# Finding the pressure that gives Ge2Sn3Pb3C4 (P3m1) a chosen lattice parameter a

This section searches for the pressure that gives Ge2Sn3Pb3C4 (P3m1) a lattice parameter a of 3.87 Å, within 0.01 Å, using rev-vdW-DF2 in VASP. Runs are limited to 0, 1.5, 3 and 4.5 GPa, and no other setting can be chosen.

The search begins with a run at 0 GPa, which gives 3.90 Å. The next run uses 3 GPa. It was chosen because the value so far is too high and because pressure usually shortens the lattice parameters. The result is 3.84 Å. A straight line through the last two runs reaches the target at about 1.5 GPa. The nearest setting available is 1.5 GPa, which gives 3.87 Å. That is close enough to 3.87 Å to fall within the tolerance, and the search stops after three runs.